Here we're looking for the biaxial strain in the (110) plane that gives ZnCdTe2 (P-4m2) a volume per atom of 32.326 Å³, within 0.070 Å³. The calculations are done with PET-OMat-S in UPET. We can only run it at -2.4, -1.2, 0 and +1.2 %, so those are the settings to pick from.

At 0 %, the result is 32.823 Å³. We know that stretching a crystal usually gives it more volume. With the current value too high, the sensible next step is -1.2 %, and that gives 32.496 Å³. Right direction, not enough. Next we try -2.4 %, further along, and get 32.144 Å³. At this point there's nothing left to try: -2.4 % and -1.2 % are neighbours, 32.326 Å³ lies between their results, and both are outside the tolerance. The nearer one is -1.2 %, giving 32.496 Å³. A linear estimate places the target at about -1.8 %.